### Target Drude plasma energy of Cd (hcp) by varying the shear strain between [0001] and [11-20]

Question: which shear strain between [0001] and [11-20] gives Cd (hcp) a Drude plasma energy of 7.97 eV, to within 0.01 eV? Runs with VASP at the PBEsol level settle it. The calculations are limited to 0, +1.5, +3 and +4.5 %.

Starting at +4.5 %, we obtain 8.24 eV. Since the first run was already at an end of the range and came out too high, all remaining settings lie on one side. +3 % is next and gives 8.12 eV. A linear estimate from the last two runs puts the target at about +1.1 %, so we run the closest setting, +1.5 %, and get 7.99 eV. Continuing in the same direction to 0 % gives 7.97 eV, since the last step was not enough. The result is within tolerance, which ends the search after four runs.

The table lists every run above in order.

| strain (%) | Drude plasma energy (eV) |
|---|---|
| 4.5 | 8.24 |
| 3 | 8.12 |
| 1.5 | 7.99 |
| 0 | 7.97 |